The task is to find, among 10 crystals that contain hafnium, a crystal whose longitudinal speed of sound is 5.635 km/s, to within 0.050 km/s. Each candidate is calculated in turn with PET-OMat-S in UPET 0.3.1.

For each candidate, the volume per atom is known from earlier calculations:

```
candidate              volume per atom (Å³)
HfTiV2O8 (Pm)                         17.70
ZrHf5N8 (R-3m)                        13.36
HfCoSi (half-Heusler)                 16.11
Hf3VN4 (Pm-3m)                        11.17
Zr3Hf (Pmmm)                          23.02
HfGe2N4 (Cc)                          12.04
HfMn3Fe3SiGe5 (P2)                    13.74
ZrHf5N6 (P2/m)                        11.73
HfTi2V2N5 (R-3m)                       9.75
Hf2SiPbO8 (Imm2)                      11.93
```

Since earlier results for crystals that contain hafnium show that a larger volume per atom mostly goes with a lower longitudinal speed of sound, we can use the volume per atom to guide the choice.

For the first candidate, Hf2SiPbO8, the longitudinal speed of sound is 5.871 km/s. Too high. HfMn3Fe3SiGe5, with a larger volume per atom of 13.74 Å³, comes next. It yields 5.466 km/s. A linear estimate from the two most recent results suggests a volume per atom of roughly 12.98 Å³. The closest candidate left is ZrHf5N8, at 13.36 Å³, which yields 5.664 km/s. This crystal therefore meets the target, and the search stops after three runs.